## Picking a crystal from crystals of space group P3m1 by its mean nearest-neighbour distance

Which of 10 crystals of space group P3m1 had a mean nearest-neighbour distance of 2.23 Å, within 0.02 Å? To find out, we calculated the mean nearest-neighbour distance of one candidate at a time, using LDA in VASP 6.6.1.

Before starting, we collected the known mean atomic mass of each candidate in a table.

```
candidate      mean atomic mass (u)
Hf2Se3S                      104.33
VWN2                          65.70
InFeAsN                       64.90
Ga2CO                         41.86
ZnSiAs2                       60.83
InAuSeS                      105.71
Al3Ga5Sb4AsN3                 64.60
Ni4Cu5Sn3                     75.72
TaMoSe2S2                     83.16
Mo2SeS3                       61.18
```

We used a trend seen in earlier results for crystals of space group P3m1: those with a higher mean atomic mass mostly had a larger mean nearest-neighbour distance. This guided which candidate we picked. As the first candidate we took Ga2CO. The result was 1.95 Å. Too low. We moved to a crystal with a higher mean atomic mass and chose Al3Ga5Sb4AsN3, at 64.60 u. Its result was 2.22 Å. This was the crystal we had been looking for, so the search stopped here.